Among 15 crystals that contain iodine, I search for an electronic permittivity of 5.09 within 0.20, using PBE+D3(BJ) in VASP for one candidate after another. Earlier calculations provide the band gap for each candidate, as follows.

\begin{tabular}{lrr}
\hline
candidate & structure & band gap (eV) \\
\hline
AsI3 & P-31m & 1.9 \\
BeIBr & Ima2 & 4.5 \\
SbI3 & P-31m & 1.7 \\
BiSbI3Cl3 & P3 & 2.2 \\
BaI2 & CdI2 type & 3.5 \\
PI3 & R-3 & 1.9 \\
SnPb3I8 & P2/m & 2.0 \\
BiIO & P4/nmm & 1.6 \\
CdI2 & P6\_3mc & 2.2 \\
ZnCdI2Br2 & Pmm2 & 1.9 \\
MgHgI4 & P-4m2 & 1.8 \\
CaI2 & P6\_3mc & 3.4 \\
La3YI4O4 & I4mm & 3.3 \\
Li2ICl & P4mm & 4.7 \\
BiI3 & P-31m & 2.2 \\
\hline
\end{tabular}

In earlier results for crystals that contain iodine, the electronic permittivity mostly falls as the band gap rises, so a larger band gap points to a lower electronic permittivity. I picked candidates on that basis.

Starting with BiI3, I obtain an electronic permittivity of 6.82. That is too high, so I take a crystal with a larger band gap next: La3YI4O4, with 3.3 eV. It gives 4.98. It matches the target of 5.09, so the search ends with this crystal.